For 14 crystals of four elements, an effective hole mass of 0.69 mₑ is sought, within 0.04 mₑ. One candidate at a time is calculated, using LDA in CP2K.

Earlier calculations give the following values of band gap for the candidates.

```
candidate	structure	band gap (eV)
Al2Si2TeS	P2/m	0.843
Al5BPN5	P3m1	1.558
Mg2Zn2CdSe5	I-4m2	1.270
Zn3CdSe3S	R3m	1.052
ScAlGaN3	I4mm	0.637
Ga4TeSe2S	Cm	0.620
InGaZnO4	R3m	1.161
MgZn2CdTe4	Pm	1.025
GaAg2BS4	I-4	1.515
Al2GaBN4	Pm	3.981
Al4SbAsP2	P-42m	0.550
Sc2AlInN4	P-4m2	1.818
ZrTiGe2O6	I4mm	1.410
ScAlBN3	P3m1	2.591
```

Earlier results are available for crystals of four elements. They show that those with a larger band gap mostly have a larger effective hole mass, and the candidates are chosen accordingly.

For ZrTiGe2O6, taken first, an effective hole mass of 0.60 mₑ is found.

Too low a value is found. Next comes GaAg2BS4, whose band gap is larger, at 1.515 eV. The result is 0.72 mₑ.

A value of 0.72 mₑ is found for GaAg2BS4. This meets 0.69 mₑ. All together, two runs were needed.